**Screening films with (11-20) faces for a specified ionisation energy**

Using PBE in GPAW 26.7.0, we calculate the ionisation energy of 14 films with (11-20) faces one after the other until one reaches 4.57 eV within 0.05 eV.

Earlier calculations give the band gap of each candidate, as the following table lists.

\begin{tabular}{lrrr}
\hline
candidate & crystal structure & film & band gap (eV) \\
\hline
GeTe(11-20) & R3m & 8.5 Å & 0.69 \\
LiTaO3(11-20) & R3c & 5.2 Å & 3.72 \\
Si2GeSnC2(11-20) & P3m1 & 3.5 Å & 0.58 \\
Si6SnC(11-20) & R3m & 3.8 Å & 0.18 \\
SnC(11-20) & wurtzite & 5.4 Å, H-capped & 2.93 \\
Al2BiAs(11-20) & P3m1 & 10.7 Å & 0.78 \\
GaBAs2(11-20) & P3m1 & 3.7 Å & 1.36 \\
La2WO6(11-20) & R-3 & 6.4 Å & 3.23 \\
CdHgSeS(11-20) & P3m1 & 8.6 Å & 1.22 \\
YBiO3(11-20) & P3m1 & 3.8 Å & 3.31 \\
MgSnAs2(11-20) & R3m & 8.6 Å & 0.56 \\
ZnSnN2(11-20) & R3m & 3.4 Å & 1.10 \\
K2Ge2CS(11-20) & P3m1 & 7.0 Å & 0.39 \\
PtTeSe(11-20) & P-3m1 & 3.9 Å & 0.30 \\
\hline
\end{tabular}

The choice of candidates draws on earlier results for films with (11-20) faces: within this group, a higher ionisation energy mostly accompanies a larger band gap. For La2WO6(11-20), our first candidate, the calculation yields 5.77 eV. Since the result exceeds the target, the next candidate has a smaller band gap. We take GaBAs2(11-20) (1.36 eV) and find 5.35 eV. We are above the target and move to K2Ge2CS(11-20), whose band gap of 0.39 eV is smaller. This gives 1.67 eV. A straight line through the last two results puts the target at a band gap of about 1.15 eV. Among the remaining candidates, ZnSnN2(11-20) comes nearest (1.10 eV), and it gives 5.52 eV. From a linear estimate through the last two points, the target requires a band gap near 0.92 eV. The nearest remaining candidate is Al2BiAs(11-20), at 0.78 eV, which gives 4.58 eV. This crystal matches the target 4.57 eV and ends the search after five runs.